**Finding the thickness of a film with (10-10) faces at which Rb2SnF6 (P-3m1) reaches a chosen band gap**

This part asks at which thickness of a film with (10-10) faces the band gap of Rb2SnF6 (P-3m1) comes to 4.870 eV, with a tolerance of 0.010 eV. To answer this, calculations were run with PBEsol in SIESTA 5.4.2. Before these calculations, the crystal structures were relaxed with PBE, which is another method. Calculations can only be carried out at the following settings: 5.4, 10.7, 16.1 and 21.4 Å.

A first run is made at 10.7 Å, and it gives 5.019 eV. This is too high, and one run alone does not show which way to go, so a second run is made at 16.1 Å. It gives 4.906 eV. This moved in the right direction, but not by enough. A run further on, at 21.4 Å, gives 4.863 eV. This is within the tolerance of the target, so the search ends here.

Below, the runs are shown together in one table, in the same order as they were carried out.

```
thickness (Å)  band gap (eV)
10.7                   5.019
16.1                   4.906
21.4                   4.863
```